Which biaxial strain in the (010) plane gives NiAuSn6Bi2 (C2) the density I want

To find the biaxial strain in the (010) plane at which the density of NiAuSn6Bi2 (C2) comes to 9.41 g/cm³, give or take 0.01 g/cm³, I did a series of PBEsol runs in the unnamed plane-wave code. I have -2.25, -1.5, -0.75 and 0 % to choose from when setting up runs, and nothing in between.

The first run, at 0 %, gives 9.34 g/cm³. The result so far is too low. Since stretching a crystal usually lowers its density, I moved to −0.75 %, which gives 9.42 g/cm³. The target of 9.41 g/cm³ is met within the tolerance, and the search stops.